Using SevenNet with SevenNet-0, I looked for the biaxial strain in the (001) plane at which the in-plane stress of Pd2As (Cmc2_1) came to -0.54 GPa, allowing a deviation of 0.06 GPa. Only the settings -1.5, -0.75, +0.75 and +1.5 % were available for runs, so I could not check anything in between.

The starting point was -0.75 %, and the run there gave -0.42 GPa. Since more stretching needs more tensile stress and the current value was too high, the next run went to -1.5 %. That run gave -0.70 GPa. In the end there was no suitable setting. The target of -0.54 GPa fell between the results of -1.5 % and -0.75 %, adjacent settings whose values both lay outside the tolerance. The nearer one was -0.75 %, with -0.42 GPa, and a linear estimate placed the target near -1.07 %.